We want to find the biaxial strain in the plane normal to [111] at which Ir (fcc) has a pressure of 7.5 GPa, allowing 1.0 GPa either way. Each run is a calculation with PBEsol in the unnamed plane-wave code. Runs are available at -2.5, -2.08, -1.25, -0.83, -0.42, +0.42, +0.83, +1.67, +2.08 and +2.5 % and at no other settings.

The first run, at +0.42 %, gives -2.3 GPa.

Our current value is too low. Because stretching a crystal lowers the pressure in it, the next run uses -0.83 %, and the result is 5.0 GPa.

Drawing a straight line through the last two results, we expect the target near -1.26 %. We run at -1.25 %, the closest setting we can use, and get 7.8 GPa.

That is within the tolerance, and no further runs are needed.